The aim was to find the biaxial strain in the (001) plane at which the volume per atom of RuSi (P2_13) reached 13.22 Å³, within 0.02 Å³. This was determined by calculations with r2SCAN in the unnamed plane-wave code. Only the settings -1.5, -0.75, 0, +0.75 and +1.5 % were accessible to the calculations.

The initial setting was −0.75 %, for which 12.93 Å³ was obtained.

The current value was too low, and because stretching a crystal usually gives it more volume, the search turned to the side this implied. At +0.75 % the result was 13.11 Å³.

A linear estimate from the last two runs placed the target near +1.67 %. The run was made at the closest available setting, +1.5 %, and gave 13.21 Å³.

As this was within the tolerance, the search stopped at that point.

The table below lists each of these runs in the order in which it was performed.

| strain (%) | volume per atom (Å³) |
|---|---|
| −0.75 | 12.93 |
| 0.75 | 13.11 |
| 1.5 | 13.21 |